For Y (hcp), which biaxial strain in the (0001) plane gives a density of 4.684 g/cm³ within 0.020 g/cm³? Calculations with PBEsol in VASP 6.6.1 answer this. Runs are possible at -1.2, 0, +1.2 and +2.4 % only.

At -1.2 %, the first calculation gives 4.803 g/cm³. It is known that stretching a crystal usually lowers its density. The value is too high, so +1.2 % is the next setting. It gives 4.643 g/cm³. Bracket: -1.2 % to +1.2 %. Next setting inside the bracket: 0 %. Result: 4.722 g/cm³. No setting meets the tolerance. The target 4.684 g/cm³ lies between the results for 0 % and +1.2 %, two neighbouring settings. Neither is close enough. The nearest is 0 %, with 4.722 g/cm³. A straight line between the two results reaches the target at about +0.6 %.